**Picking a crystal from crystals with the zinc-blende structure by its minimum direct gap**

Which of 8 crystals with the zinc-blende structure had a minimum direct gap of 4.6 eV, within 0.1 eV? To find out, we calculated the minimum direct gap of one candidate at a time, using RPBE in GPAW. All structures had been relaxed with PBE before we ran the calculations described here.

The table below lists the mean atomic mass of each candidate, which was already known before the search.

| candidate | mean atomic mass (u) |
|---|---|
| SiGe | 50.36 |
| BeTe | 68.31 |
| AlN | 20.49 |
| AlAs | 50.95 |
| AlP | 28.98 |
| SiC | 20.05 |
| BeS | 20.54 |
| AlSb | 74.37 |

We used a trend seen in earlier results for crystals with the zinc-blende structure: those with a higher mean atomic mass mostly had a smaller minimum direct gap. This guided which candidate we picked.

The search started with AlSb. The calculation gave 1.4 eV. The last value was too low, so we looked for a lower mean atomic mass. With 28.98 u, AlP fit, and it gave 3.2 eV. This was too low, so next we chose a crystal with a lower mean atomic mass: AlN, whose mean atomic mass is 20.49 u. It gave 4.0 eV. Since the value was too low, the next candidate needed a lower mean atomic mass. We took SiC (20.05 u), which gave 4.6 eV. The value lay within the tolerance, so this crystal was the one, and the search was complete after four runs.